Which of these 10 crystals of space group Pnnm reaches a mean nearest-neighbour distance of 2.529 Å? A miss of up to 0.020 Å is allowed. We compute the mean nearest-neighbour distance of one candidate after another, using PBEsol in the unnamed plane-wave code. The mean atomic mass of each candidate is known in advance. Here it is.

```
candidate  mean atomic mass (u)
MnCrAs2                      64
NiSe2                        72
Bi2SO2                       96
MnCrBi2                     131
MnCrP2                       42
Co2C                         43
Hf2CN                        96
MnCrSb2                      88
GaSe                         74
PtSe2                       118
```

Among crystals of space group Pnnm, a higher mean atomic mass mostly goes with a larger mean nearest-neighbour distance. We use this to choose the next candidate.

First up is MnCrBi2, with a result of 2.795 Å.

Too high. The next candidate should have a lower mean atomic mass. We take Bi2SO2 (96 u), which gives 2.449 Å.

That is too low. So we pick a crystal with a higher mean atomic mass: PtSe2, whose mean atomic mass is 118 u. It gives 2.522 Å.

This is the crystal we were looking for.